The question here is at which biaxial strain in the (10-10) plane the volume per atom of SrRu2O6 (P-31m) reaches 13.188 Å³, within 0.020 Å³. I answered it with PBEsol calculations in the unnamed code. The set of possible settings is -1.6, -0.8, 0, +0.8 and +1.6 %, and no others can be run.

The first run, at 0 %, gives 13.424 Å³. So far the result is too high. Since stretching a crystal usually gives it more volume, the next setting should be -1.6 %. The run with -1.6 % gives 13.197 Å³. This result is within the tolerance of the target. The search ends here.